### Finding the number of layers that gives MgCl2 (CdI2 type) a chosen minimum direct gap

At which number of layers does the minimum direct gap of MgCl2 (CdI2 type) reach 5.8 eV, within 0.1 eV? Calculations with LDA in GPAW answer this. All structures had first been relaxed, using rev-vdW-DF2. The choice is limited to 1, 2, 3 and 4 layers, since runs are possible only there.

The first run, at 2 layers, gives 5.6 eV.

The result lies below the target, and one run cannot tell which way to move. Trying 4 layers gives 5.3 eV.

The last step went the wrong way, so the next run is at 1 layer, on the other side. It gives 5.8 eV.

That is close enough to 5.8 eV. The search needed three runs in all.